This search covers 8 crystals of four elements. The target is a maximum zone-centre phonon frequency without LO shift of 606 cm⁻¹, within 20 cm⁻¹. PBE calculations in ABINIT are run for one candidate at a time.

The bulk modulus of each candidate is known from earlier calculations. The values are listed below.

| candidate | bulk modulus (GPa) |
|---|---|
| CaSc2CO2 (I4/mmm) | 115.42 |
| MgZn2SeS2 (P3m1) | 59.81 |
| ScSnSe2I (I-4m2) | 36.90 |
| AlGaSbP (P3m1) | 60.38 |
| NaTi2BiO6 (P4mm) | 62.04 |
| Al3BSb2As2 (Pmm2) | 63.40 |
| CsRbICl (P4mm) | 8.46 |
| Li6BrClO2 (P4/mmm) | 50.73 |

For crystals of four elements, earlier results link the bulk modulus and the maximum zone-centre phonon frequency without LO shift. Where the bulk modulus is higher, the maximum zone-centre phonon frequency without LO shift is mostly higher. This guides the selection.

Candidate one is CsRbICl. Its calculated maximum zone-centre phonon frequency without LO shift is 89 cm⁻¹.

The target is higher than this result. A candidate with a higher bulk modulus is therefore chosen. CaSc2CO2, at 115.42 GPa, gives 668 cm⁻¹.

The value is above the target. The next candidate needs a lower bulk modulus. Al3BSb2As2 has 63.40 GPa and gives 508 cm⁻¹.

The search ends here without a match. The results so far and the search rule place the wanted crystal at a bulk modulus between 63.40 GPa and 115.42 GPa. None of the untried candidates has a bulk modulus in that range. The closest result was that of CaSc2CO2, at 668 cm⁻¹.